**A target density of states near the Fermi level among crystals of space group P-6m2 that contain scandium**

The aim is a density of states near the Fermi level of 1.80 states/eV per atom, within 0.06 states/eV per atom, among 11 crystals of space group P-6m2 that contain scandium. Each candidate gets its own PBE calculation in VASP.

Volumes per atom for each candidate, from earlier calculations:

| candidate | volume per atom (Å³) |
|---|---|
| Sc2TlBi3 | 31.15 |
| LiY6Sc | 30.17 |
| ScCo4Si | 12.97 |
| Sc2CuPbO6 | 12.89 |
| KBa6Sc | 56.36 |
| Sc2InBi3 | 29.74 |
| Sc2AlBi3 | 27.89 |
| Sc2TiAgN4 | 13.20 |
| ScHfN2F | 13.38 |
| Sc2GaBi3 | 28.87 |
| Sc2CuSiN4 | 11.81 |

Guiding the choice: in earlier results for crystals of space group P-6m2 that contain scandium, those with a larger volume per atom mostly had a higher density of states near the Fermi level.

Starting with ScHfN2F, the result is 0.30 states/eV per atom. The result lies below the target, so the search moves to a larger volume per atom. KBa6Sc, at 56.36 Å³, gives 2.00 states/eV per atom. The result lies above the target, so the search moves to a smaller volume per atom. LiY6Sc, at 30.17 Å³, gives 1.83 states/eV per atom. Found it. This crystal meets the tolerance after three runs.